## Maximum zone-centre phonon frequency without LO shift across crystals of three elements: a screening study

Which of the 11 crystals of three elements reaches a maximum zone-centre phonon frequency without LO shift of 155.6 cm⁻¹, within 20.0 cm⁻¹? To answer this, PBEsol calculations in Quantum ESPRESSO are run for one candidate at a time.

Listed below is the mean nearest-neighbour distance of every candidate, as obtained in earlier calculations.

| candidate | structure | mean nearest-neighbour distance (Å) |
|---|---|---|
| Sc2InN3 | Immm | 2.22 |
| CsPbBr3 | Pnma | 3.09 |
| ZrHf3O8 | Amm2 | 2.07 |
| Al3NiCu2 | P-3m1 | 2.50 |
| Sc3In2N5 | I4/mmm | 2.23 |
| SrAgO2 | P4/mmm | 2.23 |
| AlGaBi2 | I-42d | 2.74 |
| Li8SnO6 | R-3 | 1.92 |
| CdPtF6 | R-3 | 1.98 |
| InCuO2 | P6_3/mmc | 1.91 |
| LiSi2N3 | Cmc2_1 | 1.77 |

The choice draws on earlier results for crystals of three elements: those with a larger mean nearest-neighbour distance mostly show a lower maximum zone-centre phonon frequency without LO shift. The first candidate is AlGaBi2, with a maximum zone-centre phonon frequency without LO shift of 282.7 cm⁻¹. With the result too high, CsPbBr3 is chosen for its larger mean nearest-neighbour distance of 3.09 Å. It yields 147.5 cm⁻¹. This crystal is the one the search was looking for, found after two runs.